Which of 11 crystals that contain zirconium reaches a band gap of 1.8 eV, within 0.1 eV? To answer this, the band gap is computed with PBEsol in Quantum ESPRESSO for one candidate at a time.

The mean atomic mass of every candidate is already known and is listed in the table below.

| candidate | structure | mean atomic mass (u) |
|---|---|---|
| Zr3PtSi4 | Pm | 72.6 |
| ZrTiMn2O6 | R3 | 34.5 |
| BaSrZrTiO6 | Pmmm | 46.0 |
| ZrCuSn2 | P4/nmm | 98.0 |
| ZrSiO4 | P2_1/m | 30.6 |
| NaZr2BiO6 | Pmm2 | 51.0 |
| Sr2ZrRuO6 | P4/mmm | 46.4 |
| ZrN | zinc blende | 52.6 |
| ZrZnCu2S4 | I-42m | 51.5 |
| ZrSnO4 | P-4m2 | 45.7 |
| Zr3Si2O10 | C2/m | 32.7 |

In earlier results for crystals that contain zirconium, crystals whose mean atomic mass is higher mostly have a band gap that is smaller, which serves as a guide for the selection.

The first calculation, for ZrN, yields 0.0 eV. The result falls short of the target, so the search moves to ZrSiO4, whose mean atomic mass of 30.6 u is lower. It gives 4.2 eV. A linear estimate based on the last two results points to a mean atomic mass of about 43.2 u, so ZrSnO4, whose mean atomic mass of 45.7 u is nearest among those left, is calculated next. It gives 1.8 eV. This crystal is therefore the one the search was looking for, and the search ends after three runs.